## Searching films with (110) faces for a wanted surface energy

The task is to find, among 12 films with (110) faces, a crystal with a surface energy of 2.548 J/m² within 0.090 J/m². We calculate one candidate after another with PET-OMat-S+D3(BJ), using UPET. Earlier calculations supply the mean nearest-neighbour distance for all candidates, and I list them here.

```
candidate     crystal structure    film  mean nearest-neighbour distance (Å)
YN(110)               rock salt  10.4 Å                               2.2754
ZrO2(110)              I4_1/amd   7.1 Å                               2.0054
GaP(110)            zinc blende   7.8 Å                               2.3410
MgSiN2(110)               I-42d   8.2 Å                               1.7942
CuCl(110)           zinc blende   7.5 Å                               2.2242
AlCuTe2(110)              I-42d   6.4 Å                               2.5631
ZnTe(110)           zinc blende  13.1 Å                               2.6106
InAgS2(110)               I-42d   6.2 Å                               2.4433
ZrPtSi(110)        half-Heusler  10.7 Å                               2.5524
TiO2(110)                  C2/m  10.7 Å                               1.8324
RbCl(110)             CsCl type  16.5 Å                               3.3935
AgGaS2(110)               I-42d   4.0 Å                               2.2837
```

The choice follows a trend from earlier results. In films with (110) faces, the surface energy is mostly lower when the mean nearest-neighbour distance is larger. We begin the search with RbCl(110). Its surface energy comes out as 0.292 J/m². Since the last value is too low, the next candidate is GaP(110), with a smaller mean nearest-neighbour distance of 2.3410 Å. We obtain 1.022 J/m². This is below the target, so we pick a crystal with a smaller mean nearest-neighbour distance next: MgSiN2(110), with a mean nearest-neighbour distance of 1.7942 Å. It gives 2.533 J/m². That is close enough to 2.548 J/m², and the search ends with this crystal.